The task is to bring the lattice parameter c of Ni2SbAs (P-6m2) to 5.06 Å, within 0.01 Å, by changing the pressure. Each run is a PBE+D2 calculation in Quantum ESPRESSO. The available settings are 0, 2, 4 and 8 GPa. Runs at any other setting are not possible.

We start at 0 GPa. The result is 5.10 Å. So far the result is too high. Because pressure usually shortens the lattice parameters, the next setting is 2 GPa. It gives 5.06 Å. That is within the tolerance, so the search stops here.